**Selection of a crystal by minimum direct gap from crystals that contain zirconium**

Which of 10 crystals that contain zirconium has a minimum direct gap of 0.90 eV, within 0.02 eV? To answer this, LDA calculations in FLEUR MaX-R8.1 were run for one candidate at a time. The calculations used structures relaxed beforehand with r2SCAN+D3(BJ).

The table below gives the known mean atomic mass of every candidate.

```
candidate	structure	mean atomic mass (u)
ZrS2	R-3m	52
ZrSeS	P3m1	67
ZrSnSe3S	P3m1	80
ZrHfSe2S2	P3m1	82
ZrNCl	R-3m	47
ZrSe2	P2_1/c	83
ZrS2	CdI2 type	52
ZrS3	P2_1/m	47
ZrSn3Se4S4	P-3m1	74
ZrHf3S8	P-3m1	74
```

Earlier data on crystals that contain zirconium linked a higher mean atomic mass with a smaller minimum direct gap in most cases. This relation, limited to crystals that contain zirconium, directed the search.

The first calculation, for ZrSnSe3S, returned 0.87 eV. The result lay below the target. The next candidate, ZrSn3Se4S4, had a lower mean atomic mass (74 u) and gave 0.91 eV. It matched 0.90 eV within the tolerance, which identified it as the crystal looked for. The search took two runs.